The question is which of 14 crystals of two elements has an effective hole mass of 1.00 mₑ, within 0.03 mₑ. The effective hole mass is calculated with PBE+D3 in VASP, one candidate at a time.

The table below lists the minimum direct gap of each candidate. These values come from earlier calculations.

```
candidate             minimum direct gap (eV)
Na3P (P6_3/mmc)                          0.55
Li3P (P6_3/mmc)                          2.11
Mg3P2 (P-3m1)                            1.95
CdS (P6_3mc)                             1.13
Na2Se (antifluorite)                     2.15
Na2S (antifluorite)                      2.62
SrS (rock salt)                          2.93
BAs (zinc blende)                        3.27
GaP (zinc blende)                        1.74
AlAs (zinc blende)                       1.90
CdSe (wurtzite)                          0.62
SiSe2 (Ibam)                             1.93
CdTe (wurtzite)                          0.73
ZnTe (zinc blende)                       1.24
```

Earlier results for crystals of two elements show a trend. Those with a larger minimum direct gap mostly have a larger effective hole mass. This trend guides the choice of candidates. For CdSe, the first candidate, the effective hole mass is 0.19 mₑ. The result is below the target. The next candidate should have a larger minimum direct gap. That is Na2S, at 2.62 eV, which gives 0.99 mₑ. This crystal reaches 1.00 mₑ within the tolerance. The search stops here.